### Exercise: tuning the lattice parameter b of HfWMo2N4 (P2/m) through the pressure

Problem: at which pressure does the lattice parameter b of HfWMo2N4 (P2/m) reach 2.9117 Å, within 0.0010 Å? We answer this with calculations using revPBE in SIESTA. The calculations are limited to the settings 0, 2, 4, 6 and 8 GPa.

We begin at 0 GPa. The result is 2.9383 Å. The value so far is too high. We know that pressure usually shortens the lattice parameters. This tells us which side to search. The next setting is 4 GPa, and it gives 2.9239 Å. A linear estimate from the last two runs gives about 7.4 GPa. The nearest setting we can use is 8 GPa. There the value is 2.9112 Å. That is close enough to 2.9117 Å. No further run is needed.

All runs from this exercise are collected in the following table. The order is the order of calculation.

```json
[
  {"pressure (GPa)": 0, "b (Å)": 2.9383},
  {"pressure (GPa)": 4, "b (Å)": 2.9239},
  {"pressure (GPa)": 8, "b (Å)": 2.9112}
]
```